Search among 9 crystals of three elements for a maximum zone-centre phonon frequency without LO shift of 380 cm⁻¹, within 20 cm⁻¹. Each candidate is calculated separately with r2SCAN+D3(BJ), using the unnamed plane-wave code. Previous calculations provide the volume per atom of all candidates. They are collected in the following table.

```
candidate  structure  volume per atom (Å³)
GaInSe2          R3m                  26.9
W2MoS6          P3m1                  17.9
PTeI            P3m1                  29.7
NbBO4       I4_1/amd                   8.8
BaTiF6          R-3m                  14.1
PaYO4       I4_1/amd                  12.8
AlAgO2          P3m1                  10.6
HfTiS6            Pm                  19.4
Sb4TeSe5          Cm                  28.1
```

The choice is guided by earlier results for crystals of three elements: in these, a larger volume per atom mostly comes with a lower maximum zone-centre phonon frequency without LO shift. We start with Sb4TeSe5. The result is 205 cm⁻¹. The last result is too low, so the next candidate has a smaller volume per atom: HfTiS6, with 19.4 Å³. It gives 576 cm⁻¹. Since the value exceeds the target, we move to a larger volume per atom and take GaInSe2, whose volume per atom is 26.9 Å³. The result is 270 cm⁻¹. The search ends without a match. From the results so far and the rule that guided the search, the wanted crystal should have a volume per atom between 19.4 Å³ and 26.9 Å³, but none of the untried candidates falls in that interval. The closest result was that of GaInSe2, at 270 cm⁻¹.